Out of 13 crystals of four elements, which one has a maximum zone-centre phonon frequency without LO shift of 420.8 cm⁻¹, to within 30.0 cm⁻¹? I calculated the candidates one by one with PBEsol in VASP 6.6.1.

The table below lists the mean atomic mass of each candidate, which is known in advance.

| candidate | structure | mean atomic mass (u) |
|---|---|---|
| Na2Be2SbAs | P-6m2 | 43.4 |
| Mg3TeSeS | P3m1 | 51.9 |
| SrHf2SnO6 | P4/mmm | 65.9 |
| NbCu3Te2S2 | Cmm2 | 75.4 |
| TiNb2CN2 | P-6m2 | 45.6 |
| AlGa5As3P3 | Pmm2 | 57.8 |
| Sc2TiSnO7 | Cm | 33.5 |
| GaIn2Sb2P | Imm2 | 95.6 |
| CdHg2Te2S | P3m1 | 133.5 |
| TaAlSn2O6 | Fm-3m | 54.1 |
| KLi2AsO4 | I-42m | 24.0 |
| ZrSiGe4N8 | R3m | 37.3 |
| Al2GaP2N | I-4m2 | 33.3 |

Earlier results for crystals of four elements suggest that a higher mean atomic mass usually goes with a lower maximum zone-centre phonon frequency without LO shift, and we use that to guide the choice.

For the first calculation I took GaIn2Sb2P. The result is 286.8 cm⁻¹. That falls short, so the next candidate is SrHf2SnO6, with a lower mean atomic mass of 65.9 u. Its result is 792.8 cm⁻¹. A linear estimate based on the last two results points to a mean atomic mass of around 87.7 u. I took NbCu3Te2S2, whose mean atomic mass of 75.4 u is closest, and got 415.1 cm⁻¹. So this is the one, and the search ends after three runs.